The question: which of 10 crystals that contain platinum has a mean nearest-neighbour distance of 2.80 Å, within 0.02 Å? We calculate the mean nearest-neighbour distance with MACE-MPA-0 in MACE, one candidate at a time.

The mean atomic mass is already known for every candidate, as listed below.

<table>
<tr><th>candidate</th><th>structure</th><th>mean atomic mass (u)</th></tr>
<tr><td>FeNi2Pt3</td><td>P4/mmm</td><td>126.4</td></tr>
<tr><td>MnFeNiPt</td><td>Cmmm</td><td>91.1</td></tr>
<tr><td>FeCoPt2</td><td>Pmmm</td><td>126.2</td></tr>
<tr><td>NiAgPt2Si4</td><td>Pm</td><td>83.6</td></tr>
<tr><td>AgAu2Pt3</td><td>C2</td><td>181.2</td></tr>
<tr><td>Al3PdPt3Ge</td><td>P1</td><td>105.7</td></tr>
<tr><td>SrPdPt4</td><td>P-6m2</td><td>162.4</td></tr>
<tr><td>Co21Pt2B6</td><td>Fm-3m</td><td>58.4</td></tr>
<tr><td>PtTe</td><td>R-3m</td><td>161.3</td></tr>
<tr><td>Fe6PtGe</td><td>P4/mmm</td><td>75.3</td></tr>
</table>

Earlier results for crystals that contain platinum show that those with a higher mean atomic mass mostly have a larger mean nearest-neighbour distance. We use this to guide the choice. We begin with NiAgPt2Si4, which gives 2.40 Å. Too low, so we move to a higher mean atomic mass and try SrPdPt4 (162.4 u), which gives 2.79 Å. This crystal meets the target, and we stop after two runs.